The aim is to find, among 10 crystals of space group Imm2, one with a band gap of 0.18 eV within 0.03 eV. Candidates are calculated one at a time with PBEsol in VASP 6.6.1. The structures used were those relaxed previously with LDA, a separate method.

Each candidate's mean atomic mass is known beforehand and given in the table.

<table>
<tr><th>candidate</th><th>mean atomic mass (u)</th></tr>
<tr><td>CoAuSn2</td><td>123</td></tr>
<tr><td>CuAuSn2</td><td>124</td></tr>
<tr><td>YSc2Al2N5</td><td>30</td></tr>
<tr><td>Nb2AsP</td><td>73</td></tr>
<tr><td>YInAg2Au2</td><td>136</td></tr>
<tr><td>YSc2Ga2N5</td><td>39</td></tr>
<tr><td>Si2Ge3Sn</td><td>65</td></tr>
<tr><td>YSc2In2N5</td><td>48</td></tr>
<tr><td>Ga2InAs3</td><td>80</td></tr>
<tr><td>Si2Ge3C</td><td>48</td></tr>
</table>

Earlier results for crystals of space group Imm2 show that those with a higher mean atomic mass mostly have a smaller band gap. This guides the choice of candidates. For the first candidate, CoAuSn2, the band gap is found to be 0.00 eV. As the value is below the target, Ga2InAs3 is tried next, having a lower mean atomic mass (80 u). It yields 0.19 eV. This crystal is the one sought, and the search ends here.